To find the pressure at which MnS (NiAs type) has a lattice parameter a of 3.27 Å (within 0.01 Å), I did a series of PBE runs with VASP. I should mention that I'm limited to 0, 3, 6 and 9 GPa, and runs at any other setting aren't possible.

A first calculation at 6 GPa came out at 3.36 Å. Because pressure usually shortens the lattice parameters, a value that is too high tells you which side of the range to search. I therefore went to 9 GPa and got 3.27 Å. That falls within the tolerance, so no further runs were needed.